# Which biaxial strain in the (0001) plane gives VCrBi2 (P-3m1) the density we want?

For VCrBi2 (P-3m1), which biaxial strain in the (0001) plane gives a density of 9.807 g/cm³, within 0.010 g/cm³? I find out by running PBEsol calculations in VASP 6.6.1. For this exercise, runs are possible at -0.8, 0, +0.8 and +1.6 % only.

The first calculation is at 0 %. It gives 9.942 g/cm³. With the value too high, I look at what we know: stretching a crystal usually lowers its density. This points me to +0.8 %, and that run gives 9.873 g/cm³. According to a linear estimate from the last two runs, about +1.57 % should hit the target. The nearest available choice is +1.6 %. It yields 9.813 g/cm³. That is close enough to 9.807 g/cm³, and the search ends.